At which biaxial strain in the (10-10) plane does YSc2N3 (P-3m1) reach a density of 4.805 g/cm³, within 0.010 g/cm³? Runs with CHGNet 0.3.0 in the chgnet package answer this. Runs are possible only at -2, -1, 0, +1 and +2 %.

At 0 % the result is 4.828 g/cm³. As stretching a crystal usually lowers its density, a value that is too high calls for a step toward +1 %. That run gives 4.774 g/cm³. The target of 4.805 g/cm³ is bracketed by the neighbouring settings 0 % and +1 %, yet both results miss the tolerance. The nearer one is 0 %, giving 4.828 g/cm³. A straight line between them reaches 4.805 g/cm³ at about +0.4 %. No available setting meets the target.